The goal is to find, among 11 crystals of two elements, a crystal with a density of 13.2 g/cm³. A deviation of 0.5 g/cm³ is accepted. The density of each candidate is computed separately with PBEsol in VASP.

Below, the candidates are listed with their known mean atomic mass.

<table>
<tr><th>candidate</th><th>mean atomic mass (u)</th></tr>
<tr><td>Mg7Zn (P-6m2)</td><td>29.4</td></tr>
<tr><td>AlPt (P4/mmm)</td><td>111.0</td></tr>
<tr><td>Ni4Ir5 (I4/mmm)</td><td>132.9</td></tr>
<tr><td>Au3Sn (I4/mmm)</td><td>177.4</td></tr>
<tr><td>Ni3Ru4 (I4/mmm)</td><td>82.9</td></tr>
<tr><td>AgRe4 (I4/mmm)</td><td>170.5</td></tr>
<tr><td>TiCu (P4/nmm)</td><td>55.7</td></tr>
<tr><td>MoSn (P2_13)</td><td>107.3</td></tr>
<tr><td>BaCl2 (P-62m)</td><td>69.4</td></tr>
<tr><td>Si7Pb (Amm2)</td><td>50.5</td></tr>
<tr><td>Al3Ni (Cu3Au type)</td><td>34.9</td></tr>
</table>

Earlier results for crystals of two elements show that those with a higher mean atomic mass mostly have a higher density. This trend guides the choice of candidates.

The search begins with BaCl2, which gives a density of 4.0 g/cm³.

The result falls short of the target. So we choose Ni4Ir5, whose mean atomic mass is higher at 132.9 u. Its result is 17.4 g/cm³.

The target is estimated at a mean atomic mass of about 113.0 u by a straight line through the last two points, and AlPt, with 111.0 u, is the closest remaining choice. It gives 12.9 g/cm³.

This matches the target of 13.2 g/cm³ within the tolerance. It is the crystal that was sought.